Among 12 crystals of space group P3m1, we look for one with a maximum zone-centre phonon frequency without LO shift of 702.4 cm⁻¹, to within 40.0 cm⁻¹. Candidates are calculated one after another with PET-MAD-S 1.6 in UPET 0.3.1. From earlier calculations, the volume per atom of every candidate is known. The values are:

```
candidate     volume per atom (Å³)
AlGa2AsN2                     14.1
Zn5PbTe5Se                    29.9
Zn3Cd3Te4Se2                  29.7
MgZn5Pb2Te8                   33.0
Ga3As2N                       18.8
Ti3Al2RuN2                    13.0
BaAlSiH                       21.2
TaWGe                         17.0
Ga2InBi2P                     29.9
Si3Pb                         24.9
AlBP2                         15.9
ScBN2                         10.3
```

Earlier results for crystals of space group P3m1 show that those with a larger volume per atom mostly have a lower maximum zone-centre phonon frequency without LO shift. This guides the choice of the next candidate.

Zn5PbTe5Se is calculated first and gives 206.4 cm⁻¹.

To raise the result, Ga3As2N is taken next, with a smaller volume per atom of 18.8 Å³. It gives 579.0 cm⁻¹.

From the last two results, a straight line places the target near a volume per atom of 15.1 Å³. Nearest among those left: AlBP2 (15.9 Å³). Result: 697.1 cm⁻¹.

The tolerance is met, and the search ends with this crystal.